# Locating the wanted volume per atom among crystals of space group P3m1

Goal: a volume per atom of 11.30 Å³, within 0.20 Å³, among 14 crystals of space group P3m1. One candidate per run, calculated with EAM in LAMMPS.

The following table gives the mean atomic mass of every candidate, known in advance.

\begin{tabular}{lr}
\hline
candidate & mean atomic mass (u) \\
\hline
FeCo3Pd2 & 74.25 \\
Fe2Co7Pt & 71.93 \\
Co5CuAg6 & 83.79 \\
FeCoPt & 103.29 \\
Al6CoPt3 & 80.61 \\
FeCoNi & 57.82 \\
CoNi4Cu2Pt & 76.98 \\
Al3CuPt & 67.91 \\
TiTa & 114.41 \\
FeCoPd & 73.73 \\
TaFe8W3 & 98.27 \\
TaAl & 103.97 \\
Fe2NiAg & 69.56 \\
Fe2Co5Cu3 & 59.70 \\
\hline
\end{tabular}

The choice is guided by earlier results for crystals of space group P3m1: a higher mean atomic mass there mostly comes with a larger volume per atom.

Starting with Al6CoPt3, the result is 15.95 Å³. This is too high, so the next candidate has a lower mean atomic mass: FeCoNi, with 57.82 u. It gives 11.17 Å³. This is the crystal being looked for. The search ends after two runs.